# Finding a target electron affinity for ZrTiSn2S8 (single layer) by varying the biaxial strain in its plane

We want to find the biaxial strain in its plane at which ZrTiSn2S8 (single layer) has an electron affinity of 5.66 eV, allowing 0.01 eV either way. Each run is a calculation with HSEsol in VASP. The geometry of each crystal comes from an earlier relaxation with PBEsol, a separate method. Runs are available at 0, +0.75, +1.5 and +3 % and at no other settings.

Our starting point is +0.75 %, which gives 5.62 eV. We are below the target, so we need a second point to see the trend. At 0 % we get 5.57 eV. Drawing a straight line through the last two results, we expect the target near +1.35 %. We run at +1.5 %, the closest setting we can use, and get 5.66 eV. That is within the tolerance, and no further runs are needed.